## Screening crystals of space group Immm for a target longitudinal speed of sound

The aim is to find, among 12 crystals of space group Immm, a crystal whose longitudinal speed of sound is 5.126 km/s to within 0.100 km/s. Candidates are calculated one after another using SevenNet-l3i5 in SevenNet.

For each candidate, the mean nearest-neighbour distance has already been calculated. These values are as follows.

```
candidate,mean nearest-neighbour distance (Å)
Hf2SiSnO8,1.923
HfSiSn2O8,1.927
Al2GaInTe3Se,2.848
Mg5Zn2O7,2.131
La2ScS3,2.752
Zr2MoN3,2.234
Zr2Hf3N5,2.265
Y3Sb2As,3.003
MoPb3O8,2.054
Ca2Hf4ZnSnO12,2.134
Zr2HfN3,2.269
Co2Ir,2.534
```

Earlier results for crystals of space group Immm show that those with a larger mean nearest-neighbour distance mostly have a lower longitudinal speed of sound. This relation guides the choice of the next candidate.

The search starts with Zr2MoN3, and the result is 7.091 km/s. The last value being too high, La2ScS3 follows, with a larger mean nearest-neighbour distance of 2.752 Å. It returns 5.136 km/s. This is the crystal that was sought, and the search ends here.